### Biaxial strain in the (001) plane as a handle on the volume per atom of La3Sc3Tl2C2 (P-4m2)

At which biaxial strain in the (001) plane does the volume per atom of La3Sc3Tl2C2 (P-4m2) reach 24.36 Å³, to within 0.10 Å³? We answer this with PET-OMat-S calculations in UPET 0.3.1. Keep in mind that runs can be done only at -3, -1.5, 0, +1.5 and +3 %.

We start at 0 % and obtain 23.81 Å³. So far the result is too low, and stretching a crystal usually gives it more volume. That points to +3 % as the next setting. It gives 24.82 Å³. A linear estimate from the last two runs puts the target near +1.6 %. We run at +1.5 %, the closest setting available, and get 24.30 Å³. The result lies within the tolerance, and the search is done after three runs.

For reference, here are all the runs in the order they were carried out.

| strain (%) | volume per atom (Å³) |
|---|---|
| 0 | 23.81 |
| 3 | 24.82 |
| 1.5 | 24.30 |